Target: a volume per atom of 11.671 Å³ ± 0.020 Å³ for SnO2 (P4_2/nmc), by adjusting the share of Sn replaced by Zr. Calculations: PBE, the unnamed code. Runs are restricted to 0, 25, 50, 75 and 100 %, and no other settings can be requested.

The first run, at 50 %, gives 11.780 Å³. Too high, but one run alone gives no direction. A second run at 100 % gives 11.545 Å³. The last two runs, joined by a straight line, point to about 73 %. The closest setting we can use is 75 %, giving 11.674 Å³. The result lies within the tolerance, and the search ends after three runs.